Sought: the biaxial strain in the (001) plane that brings the band gap of Ge4TeSe2S (Pm) to 0.37 eV, within 0.02 eV. Each run uses rev-vdW-DF2 in Quantum ESPRESSO 7.5. The choice is limited to -1, 0, +1 and +2 %, since calculations are possible at these settings and at no others.

The search begins at 0 %, with a result of 0.57 eV. The value is too high. One run gives no direction, so the next run is at -1 %, giving 0.37 eV. This is within the tolerance. The search is complete after two runs.